## Search for a target volume per atom among crystals that contain antimony

The question is which of 11 crystals that contain antimony has a volume per atom within 0.4 Å³ of 25.2 Å³. PBEsol calculations in the unnamed plane-wave code are done for one candidate at a time.

For all candidates the mean atomic mass is known in advance. The values are:

| candidate | structure | mean atomic mass (u) |
|---|---|---|
| Ga2SbP | Ima2 | 73 |
| LuAgSb4O12 | P-1 | 53 |
| NaSbSe2 | R-3m | 76 |
| K2Al2Sb2O7 | P-3m1 | 38 |
| Li2AgSb | F-43m | 61 |
| AgPdSnSb | P3m1 | 114 |
| Al3GaSbAs2P | Cm | 57 |
| Cd2Si2Sb3P | C2 | 85 |
| AlGaSbAs | Cm | 73 |
| InAu3Sb2 | I4/mmm | 158 |
| In2AuSb3 | P-3m1 | 132 |

The choice was guided by earlier results for crystals that contain antimony, in which a higher mean atomic mass mostly comes with a larger volume per atom.

For the first candidate, Ga2SbP, the result is 24.1 Å³. The value is under the target. Next is Cd2Si2Sb3P, whose mean atomic mass is higher, at 85 u. The result is 27.2 Å³. A straight line through the last two results puts the target at a mean atomic mass of about 77 u. Of the candidates left, NaSbSe2 comes nearest, with 76 u, and it gives 25.3 Å³. The search ends here, as this crystal fits the target. In total, three runs were made.